We want to know at which pressure the density of LiZnAs (half-Heusler) comes to 5.52 g/cm³, allowing a deviation of 0.05 g/cm³. Calculations with PBEsol in GPAW give the answer. The set of allowed settings is limited to 0, 4, 8, 12 and 16 GPa.

As a starting point, we take 0 GPa. The result is 4.79 g/cm³. We know that pressure raises the density. With the current value too low, this points to 8 GPa as the next setting, which gives 5.32 g/cm³. If we draw a straight line through the last two results, it meets the target at roughly 11.0 GPa. We use the closest setting, 12 GPa, and obtain 5.53 g/cm³. That is close enough to 5.52 g/cm³, and no further runs are needed.